We seek, among 10 crystals that contain hafnium, one with a shear modulus of 95.5 GPa (tolerance 3.0 GPa). Candidates are calculated one by one with PET-OMAD-S in UPET 0.3.1. We begin with the volume per atom of each candidate, known from earlier calculations.

```
candidate,structure,volume per atom (Å³)
HfTi3Si8,Amm2,14.433
HfPtGe,half-Heusler,18.964
ZrHfTi2Si8,Cm,15.008
ZrHf4C5,R-3m,12.342
HfWO4,Pc,10.773
Hf2BC,R-3m,12.985
Hf4TiTa5Si6,P3,16.480
HfV2Si6,C222,13.615
HfNb2C3,C2/m,11.377
Hf2TiC3,P-3m1,11.478
```

Earlier results for crystals that contain hafnium show that those with a larger volume per atom mostly have a lower shear modulus. This guides the choice.

We begin with Hf2TiC3, which gives 167.5 GPa. Above target, so the next candidate has a larger volume per atom. This is Hf4TiTa5Si6, at 16.480 Å³, giving 77.1 GPa. The linear estimate for the volume per atom is about 15.462 Å³. The nearest candidate left is ZrHfTi2Si8 (15.008 Å³), giving 94.7 GPa. Result: ZrHfTi2Si8 gives 94.7 GPa, which meets the target. Three runs were needed in all.